**Matching a target Young's modulus within a set of crystals of space group Cmcm**

The task is to pick out, from 10 crystals of space group Cmcm, one that has a Young's modulus of 216 GPa within 7 GPa. We calculate the Young's modulus for a single candidate at a time with PET-OMAD-S, run in UPET.

The volume per atom of each candidate is already known from earlier calculations, and the table below lists it.

```json
[
  {"candidate": "Li2RuSb2", "volume per atom (Å³)": 20.8},
  {"candidate": "AlWB", "volume per atom (Å³)": 11.5},
  {"candidate": "HfPt", "volume per atom (Å³)": 18.3},
  {"candidate": "K2AuBi", "volume per atom (Å³)": 34.2},
  {"candidate": "Hf3AlN", "volume per atom (Å³)": 16.4},
  {"candidate": "ZrPt", "volume per atom (Å³)": 18.7},
  {"candidate": "TiAl2", "volume per atom (Å³)": 15.8},
  {"candidate": "HfNi", "volume per atom (Å³)": 15.8},
  {"candidate": "Li2CrO4", "volume per atom (Å³)": 10.6},
  {"candidate": "TiSi", "volume per atom (Å³)": 14.5}
]
```

Earlier results for crystals of space group Cmcm show that those with a larger volume per atom mostly have a lower Young's modulus, and we can use this to guide our choice. A first calculation for AlWB gives 365 GPa. This is too high, so we next try a crystal with a larger volume per atom: Li2RuSb2, whose volume per atom is 20.8 Å³. It gives 33 GPa. This is too low, so we next try a crystal with a smaller volume per atom: TiSi, whose volume per atom is 14.5 Å³. It gives 217 GPa. With this result we have found the crystal we were after, and no further calculations are needed. In total, the search for 216 GPa took three runs.